The task is to find which of 10 crystals of space group P312 has a band gap of 1.84 eV, within 0.08 eV. For this, the band gap of one candidate after another is calculated with PBE, using FLEUR. Before these calculations, the crystal structures had been relaxed with PBEsol.

The table below gives the known mean atomic mass of all candidates.

```
candidate	mean atomic mass (u)
ZnSnPbCl6	67
CaSnPbCl6	64
TaMnAl10	42
CdSnPbCl6	72
MgSnPbBr6	92
TiNbAl10	34
PbSbAsO6	56
TaAl10Re	53
TaAl10W	53
TaAl10Fe	42
```

In earlier results for crystals of space group P312, crystals with a higher mean atomic mass mostly showed a larger band gap. Candidates are therefore picked with this trend in mind.

The first candidate is TiNbAl10, for which a band gap of 0.00 eV is obtained. The value is too low. The next candidate is therefore ZnSnPbCl6, whose mean atomic mass of 67 u is higher, and 1.57 eV is found for it. If a straight line is drawn through the last two results, the target is expected at a mean atomic mass of about 73 u. The closest candidate left is CdSnPbCl6 (72 u), for which 1.77 eV is obtained. Since the result is close enough to the target, 1.84 eV, this crystal is taken as the answer.